For CaGa2 (P6/mmm), the thickness of a film with (11-20) faces is changed until the surface energy comes to 0.952 J/m², within 0.004 J/m². Method: PBE. Program: VASP 6.6.1. Runs are available only at 4.3, 6.5, 8.6 and 10.8 Å.

The search starts at 8.6 Å. The result is 0.965 J/m². This is above the target. To find the direction, a second run is made at 10.8 Å. It gives 0.987 J/m².

The last step went the wrong way. The next run is at 6.5 Å, on the other side. It gives 0.954 J/m². This is within the tolerance. The search ends.